Adjusting the strain along [010] under uniaxial stress to reach a target density in HfMnBr2O2 (Pmm2)

Here it is shown how the strain along [010] under uniaxial stress can be found at which the density of HfMnBr2O2 (Pmm2) equals 5.775 g/cm³ to within 0.004 g/cm³. Each run is a calculation with rev-vdW-DF2 in VASP. The choice of settings is limited, since a run can be set up only at 0, +1.2, +2.4 and +3.6 %.

First, the calculation is run at 0 %, giving 5.801 g/cm³.

So far the result is too high. It is known that stretching a crystal usually lowers its density. Accordingly, +1.2 % is tried next, and 5.772 g/cm³ is obtained. The difference from the target, 5.775 g/cm³, is now within the tolerance, so the search can be ended.